Step by step: matching a target minimum direct gap among crystals of space group I-4 that contain nitrogen

Here we search among 11 crystals of space group I-4 that contain nitrogen for a minimum direct gap of 2.36 eV. A result within 0.10 eV counts as a match. We calculate the candidates one after another with PBE in GPAW. Before these calculations, the crystal structures had been relaxed with PBEsol.

The table below lists the mean atomic mass of each candidate, which is already known:

| candidate | mean atomic mass (u) |
|---|---|
| Si5CN8 | 18.9 |
| Ga4As2PN | 59.2 |
| GaInB2N4 | 32.8 |
| Ga4InN5 | 46.4 |
| AlGaIn2N4 | 47.8 |
| SiGe5N8 | 35.9 |
| Si5GeN8 | 23.2 |
| HfGe5N8 | 46.7 |
| HfSi5N8 | 30.8 |
| GaNO4 | 24.6 |
| ZrSi5N8 | 24.6 |

When we choose among the candidates, a pattern from earlier results helps. In crystals of space group I-4 that contain nitrogen, those with a higher mean atomic mass mostly have a smaller minimum direct gap. The first candidate is Si5GeN8. Its minimum direct gap comes out as 3.87 eV. The result is above the target. Moving to a higher mean atomic mass leads to SiGe5N8, whose mean atomic mass is 35.9 u. The calculation gives 2.37 eV. We can stop here: this crystal meets the target of 2.36 eV.